The target was a minimum direct gap of 1.46 eV, within 0.10 eV, among 11 crystals that contain phosphorus. Calculations used MS2 in GPAW, one candidate at a time. Values of formation energy for all candidates were available from earlier calculations and are tabulated below.

```
candidate    structure  formation energy (eV/atom)
BP         zinc blende                       -0.53
Na2InCuP2        P-4m2                       -0.29
B4Sb2AsP         I-42m                        0.09
BP            wurtzite                       -0.52
AlGeP             P3m1                       -0.45
GaAlP2             R3m                       -0.59
Al4Sb2AsP        I-42m                       -0.41
Al3As2P           P3m1                       -0.65
Al2AsP             R3m                       -0.68
In3As2P           P3m1                       -0.23
Ga3As2P           P3m1                       -0.36
```

Among crystals that contain phosphorus, a higher formation energy had mostly gone with a smaller minimum direct gap in earlier results. The search used this as a guide, within crystals that contain phosphorus only.

1. First, Al3As2P was calculated. Its minimum direct gap came out as 2.84 eV.
2. Too high. A higher formation energy was sought, and Al4Sb2AsP, at -0.41 eV/atom, gave 1.09 eV.
3. Linear estimate of the formation energy at the target: about -0.46 eV/atom. Nearest remaining candidate: AlGeP (-0.45 eV/atom). Result: 1.47 eV.

This crystal met the target, so the search stopped here.